# Finding the strain along [11-20] under uniaxial stress that gives MgTe (wurtzite) a chosen mean nearest-neighbour distance

This section looks for the strain along [11-20] under uniaxial stress at which the mean nearest-neighbour distance of MgTe (wurtzite) comes to 2.777 Å (to within 0.001 Å). The calculations use PBEsol in the unnamed plane-wave code. Only the settings -3, -2, -1 and 0 % are available for calculation.

We begin at 0 %, which gives 2.787 Å.

The value so far is too high. Since stretching a crystal usually moves its atoms apart, the next setting to try is −2 %, which gives 2.778 Å. Since this is close enough to 2.777 Å, the search ends at this point.